For ZrHf2O6 (I4/mmm) I wanted the pressure at which the lattice parameter a reaches 3.54 Å, within 0.01 Å. I searched for it with r2SCAN calculations in VASP. Runs can be done at 0, 4, 8 and 12 GPa and at no other setting.

I started at 0 GPa, which gave 3.57 Å.

The value so far is too high. Since pressure usually shortens the lattice parameters, I moved to 4 GPa, which gave 3.56 Å.

A linear estimate from the last two runs points to about 12.0 GPa. I used 12 GPa, the closest available setting, and it gave 3.52 Å.

The last two runs put the target at about 8.0 GPa on a straight line. At 8 GPa, the nearest available setting, I got 3.54 Å.

Since this lies within the tolerance, no further runs were needed. The search took four runs in total.